Aim: find the thickness of a film with (110) faces at which GaSb (zinc blende) has an ionisation energy of 4.851 eV, within 0.008 eV, using HSE06 in VASP. All crystal structures had been relaxed with another method, PBEsol, before these runs. Settings are limited to 4.3, 8.6, 13 and 17.3 Å.

The first run, at 17.3 Å, gives 4.835 eV. The opening run took the outermost setting and fell short of the target. This leaves a single direction open. Moving to 8.6 Å gives 4.895 eV. The target lies between the results at 8.6 Å and 17.3 Å, so the next run is at 13 Å, between them: 4.854 eV. This is within tolerance of the target, so the search ends.

The table lists every run from this page in the order it was made.

```
thickness (Å)  ionisation energy (eV)
17.3                            4.835
8.6                             4.895
13                              4.854
```